### Crystals that contain sulfur screened for a target density

This entry records the search for a crystal, among 14 crystals that contain sulfur, with a density of 4.049 g/cm³, within 0.200 g/cm³. The density is calculated with PBEsol in SIESTA, one candidate at a time.

Each candidate is listed below with its previously known mean atomic mass.

```
candidate      structure  mean atomic mass (u)
Mg4Se3S               Pm                    46
La4S3O3             P2/m                    70
TaTlCu2S4           Ama2                    80
NbSF2             P4/mmm                    41
CdPb3Te2S2          R-3m                   132
Ba2TiVS6           P-3m1                    57
CaCuSO              Pmmm                    38
K2TaAgS4            Fddd                    62
MgZn3S4            P-43m                    44
V2SeS              P-6m2                    53
Hg2PbS3            P-3m1                   117
Cu3TeS3Cl            R3m                    56
Pb7Se5S2            R-3m                   136
NaLiS       half-Heusler                    21
```

Earlier results for crystals that contain sulfur show that those with a higher mean atomic mass mostly have a higher density. This trend guides the choice of the next candidate.

For the first candidate, V2SeS, the calculation yields 6.222 g/cm³. That is too high, so the next candidate has a lower mean atomic mass: NaLiS, at 21 u. It gives 1.739 g/cm³. From the last two results, a linear estimate suggests a mean atomic mass of about 37 u. The nearest candidate still available is CaCuSO, with a mean atomic mass of 38 u. It returns 3.928 g/cm³. This crystal therefore meets the target of 4.049 g/cm³ within the tolerance and is the one sought.